Searching crystals that contain phosphorus for a target band gap

This search targets a band gap of 2.1 eV (within 0.1 eV) among 8 crystals that contain phosphorus. I calculate candidates one by one with mBJ in VASP. For the crystal structures, I relied on a prior relaxation performed with PBEsol. For guidance, the table below gives the known mean atomic mass of each candidate.

```
candidate	structure	mean atomic mass (u)
GaInP2	R3m	61.62
In3SbAsP	Imm2	95.35
BaMg2P2	P-3m1	49.58
GaTlAsP	Pmm2	95.00
P2O5	Fdd2	20.28
GaInP2N4O2	P1	33.45
In2AsP	P3m1	83.88
Al2GaInP4	P1	45.30
```

For crystals that contain phosphorus, earlier results indicate that the band gap is mostly smaller where the mean atomic mass is higher. This guides my choice. For the first candidate, GaInP2N4O2, the calculation gives 4.1 eV. Too high. A crystal with a higher mean atomic mass comes next, namely BaMg2P2 at 49.58 u, which gives 1.8 eV. Drawing a straight line through the two most recent results, I place the target at a mean atomic mass of about 47.48 u. Among those left, Al2GaInP4 (45.30 u) lies nearest and gives 2.1 eV. This crystal matches the target of 2.1 eV within the tolerance, so it is the one I was looking for. The search took three runs.